Worked example: choosing among crystals that contain molybdenum by net spin moment per atom

Using PBEsol calculations in VASP, one crystal at a time, we look among 8 crystals that contain molybdenum for a net spin moment per atom of 0.260 μB, within 0.010 μB. We start from structures that had already been relaxed with PBE. The density of states near the Fermi level of every candidate is already known from earlier calculations, and the values are collected in the following table.

| candidate | DOS within 0.2 eV of the Fermi level (states/eV per atom) |
|---|---|
| AlFe3Mo3Ge (Pm) | 0.827 |
| RuMo (CsCl type) | 2.016 |
| TaCrMoC3 (P3m1) | 0.467 |
| VMoO5 (Amm2) | 0.367 |
| TaV2MoO6 (R3) | 0.422 |
| La2MoN2O2 (P-6m2) | 0.259 |
| Co3Mo (P6_3/mmc) | 0.791 |
| Co2NiMo (Pmm2) | 1.214 |

Among crystals that contain molybdenum, earlier results show that a higher density of states near the Fermi level mostly goes with a larger net spin moment per atom. This trend helps us decide which candidate to try next.

Beginning with Co2NiMo, we find 0.508 μB.

We are above the target and therefore move to a lower density of states near the Fermi level. For TaCrMoC3, at 0.467 states/eV per atom, we find 0.264 μB.

The result meets the condition, so this is the crystal sought, found after two runs.